The share of As replaced by P is adjusted until the mean nearest-neighbour distance of AlAs (zinc blende) lies within 0.0030 Å of 2.3622 Å. Each run uses LDA as implemented in CP2K 2026.2. Runs could be carried out at 0, 16.7, 66.7, 83.3 and 100 % and at no other setting.

Starting at 0 %, the calculation returns 2.4383 Å. The first run was made at an extreme setting. Its result was too high. This left only the settings on one side as candidates. The next choice was 66.7 %, which gave 2.3637 Å. The result meets the target of 2.3622 Å within the tolerance. No further run is needed, and the search ends after two runs.